At what share of Se replaced by S does the ionisation energy of ZrHfSnSe6 (single layer) reach 6.5 eV, to within 0.1 eV? We answer this with calculations using PBEsol in GPAW. It should be borne in mind that the computations are limited to 0, 16.7, 83.3 and 100 %.

Starting at 83.3 %, the result is 6.2 eV. This is too low, and a single run cannot tell us which way to go, so a second run is made at 100 %. It gives 6.5 eV. The value is now close enough to 6.5 eV, and no further runs are needed.